The task is to identify which of 13 crystals that contain indium reaches a formation energy of -0.5221 eV/atom within 0.0200 eV/atom. Calculations with PET-OMAD-S in UPET treat one candidate at a time.

The following table reports the volume per atom of each candidate from earlier calculations.

| candidate | structure | volume per atom (Å³) |
|---|---|---|
| In5AsP4 | I-4m2 | 25.96 |
| Ga2In4Sb3P3 | P3m1 | 27.81 |
| AlIn5Sb6 | P3m1 | 33.66 |
| InBiS | P3m1 | 24.99 |
| InAuSn | Amm2 | 24.00 |
| Ga2In3As4P | Imm2 | 25.39 |
| Al5InAs6 | P31m | 23.67 |
| InPd | CsCl type | 17.13 |
| Al2InBi2As | Cm | 30.29 |
| InB2PN2 | Cm | 14.97 |
| GaInB2N4 | R3m | 9.43 |
| Sc10GaInN12 | C2/m | 11.13 |
| GaIn4Sb3P2 | Cm | 29.33 |

The choice of candidates is guided by earlier results for crystals that contain indium, in which a larger volume per atom mostly coincides with a higher formation energy.

The calculation for In5AsP4, taken first, yields -0.2002 eV/atom. To bring the value down, the next candidate is InPd, with a smaller volume per atom of 17.13 Å³. Its result is -0.5280 eV/atom. With this result the search for a crystal matching -0.5221 eV/atom is complete.